**Picking out a crystal of wanted maximum zone-centre phonon frequency without LO shift from crystals of space group I4/mmm**

Which of 12 crystals of space group I4/mmm has a maximum zone-centre phonon frequency without LO shift of 344.01 cm⁻¹, within 10.00 cm⁻¹? We calculate the maximum zone-centre phonon frequency without LO shift one candidate at a time with PET-OMAD-S in UPET. For each candidate, the mean nearest-neighbour distance from earlier calculations is as follows.

| candidate | mean nearest-neighbour distance (Å) |
|---|---|
| Li4AsI | 2.8015 |
| V4W3 | 2.6237 |
| TaAl2Ru | 2.7157 |
| HfH2 | 2.0305 |
| Sn3Te2Se | 3.0272 |
| W4Mo3 | 2.7216 |
| CuAuSn | 2.6657 |
| BaFe2As2 | 2.5079 |
| SrAl2Ag2 | 2.7801 |
| Sr2Hg | 3.3838 |
| VSi2 | 2.5267 |
| Al3Cu | 2.7510 |

The choice is guided by earlier results for crystals of space group I4/mmm: where the mean nearest-neighbour distance is larger, the maximum zone-centre phonon frequency without LO shift is mostly lower.

1. A first run on Sr2Hg yields 115.31 cm⁻¹.
2. Too low. Moving to a smaller mean nearest-neighbour distance, we try Sn3Te2Se (3.0272 Å) and get 106.50 cm⁻¹.
3. The rule of thumb fails for Sn3Te2Se, whose result moved away from the target. Mean nearest-neighbour distance is not everything, so we keep going. Since the result falls short, the next pick has a smaller mean nearest-neighbour distance: Li4AsI at 2.8015 Å, yielding 339.29 cm⁻¹.

That matches the target of 344.01 cm⁻¹, and the search among crystals stops here.